Finding the biaxial strain in the (0001) plane that gives KLaS2 (R-3m) the wanted band gap

The goal is a band gap of 2.608 eV, within 0.004 eV, for KLaS2 (R-3m). The setting to adjust is the biaxial strain in the (0001) plane, and each run uses LDA in FLEUR MaX-R8.1. The crystal structures were relaxed beforehand with PBEsol, a different method from the one used for these values. Runs can only be set up at the following settings: 0, +1.5, +3 and +4.5 %.

The search begins at 0 %, which gives 2.470 eV. Since the starting setting was an extreme one and its result came out too low, the search can only move in one direction. Trying +3 % gives 2.596 eV.

Further along the same way, at +4.5 %, the result is 2.606 eV. With this, the result is within the tolerance and we stop after three runs.